# MnTe (NiAs type): the biaxial strain in the (0001) plane for a given density

At which biaxial strain in the (0001) plane does the density of MnTe (NiAs type) reach 7.342 g/cm³, within 0.020 g/cm³? Calculations with PBEsol in GPAW 26.7.0 answer this. Runs are possible only at -2, -1, 0, +1 and +2 %.

The first run, at 0 %, gives 7.168 g/cm³. So far the value is too low. It is known that stretching a crystal usually lowers its density. This points to -2 % as the next setting. The result is 7.356 g/cm³. The result is close enough to the target. No further runs are needed. An exact value of 7.342 g/cm³ would lie at about -1.85 %, by interpolation between the runs.